Dependence of the density of Si2Ge (P-3m1) on the biaxial strain in the (0001) plane

This section determines the biaxial strain in the (0001) plane that brings the density of Si2Ge (P-3m1) to 3.541 g/cm³, to within 0.010 g/cm³, using PBEsol as implemented in VASP 6.6.1. Calculations are available only at the settings -3.6, -2.4, -1.2 and 0 %.

A first calculation at 0 % gives a value of 3.414 g/cm³. The value so far is too low. Since stretching a crystal usually lowers its density, the next run used -2.4 %, which gave 3.546 g/cm³. This is close enough to the target of 3.541 g/cm³, and the search stops.